**ZnSn7O8 (Pmm2): setting the effective hole mass by biaxial strain in the (001) plane**

Using VASP with PBE+D3(BJ), we look for the biaxial strain in the (001) plane at which the effective hole mass of ZnSn7O8 (Pmm2) comes to 1.681 mₑ, to within 0.020 mₑ. At settings other than -1.5, -1, -0.5 and 0 %, no runs can be done.

The search begins at 0 %, with a result of 2.002 mₑ. Starting from an extreme setting gave a value that was too high. That leaves settings on one side only, and −0.5 % comes next, with a result of 1.923 mₑ. Not yet far enough. At −1.5 %, further along, the value is 1.677 mₑ. The target of 1.681 mₑ is met within the tolerance, and the search is complete after three runs. Between the runs, an interpolation places exactly 1.681 mₑ at about −1.484 %.